Si3Ge8Sn3 (Cm): which share of Sn replaced by Pb gives a lattice parameter c of 12.959 Å, to within 0.020 Å? Calculations with PBE in SIESTA should answer this. Possible settings for the runs: 0, 33.3, 66.7 and 100 % only.

The first calculation, at 33.3 %, comes out at 12.779 Å. Too low so far, and one run does not show which way to move. Second run at 100 %: 12.950 Å. That meets the target of 12.959 Å within tolerance. No further runs needed.